Finding the biaxial strain in the (0001) plane that gives CdZnS2 (P3m1) a set volume per atom

At which biaxial strain in the (0001) plane does the volume per atom of CdZnS2 (P3m1) come to 21.815 Å³, within 0.050 Å³? We find out with PET-OMAD-S+D3(BJ) in UPET 0.3.1. Only a fixed set of settings is available: -2, -1, 0, +1 and +2 %.

The search starts at 0 %, with a result of 21.264 Å³.

Physics points the way here: stretching a crystal usually gives it more volume. With the value too low, we pick +2 %. The result is 21.782 Å³. This meets the target of 21.815 Å³. The search ends.